Which pressure gives MgTiO3 (R-3c) a lattice parameter c of 13.087 Å, within 0.020 Å? Runs with PBEsol in VASP settle this. Calculations can only be run at the following settings: 0, 3, 6 and 12 GPa.

Run 1 at 0 GPa: 13.174 Å. At present the value is too high. It is known that pressure usually shortens the lattice parameters, so the search moves to 6 GPa. This gives 12.988 Å. A straight line through the two latest results meets the target near 2.8 GPa, so the next run is at 3 GPa: 13.078 Å. The result agrees with the target of 13.087 Å within the tolerance, so no further runs are needed.